At which biaxial strain in the (0001) plane does the maximum zone-centre phonon frequency without LO shift of Nb2C (CdI2 type) come to 558.36 cm⁻¹, within 2.00 cm⁻¹? Calculations with MACE-MPA-0 in MACE are used to answer this. No runs can be made at settings other than -1, -0.5, 0, +0.5 and +1 %.

The initial run is at 0 %. It gives 549.50 cm⁻¹.

This is below the target, and one run does not show which direction raises it, so a second run is made at +0.5 %. It gives 542.15 cm⁻¹.

The linear estimate from the last two runs is about -0.60 %. The closest setting that can be run is -0.5 %, and it gives 557.41 cm⁻¹.

This run is within the tolerance. No further settings are tried.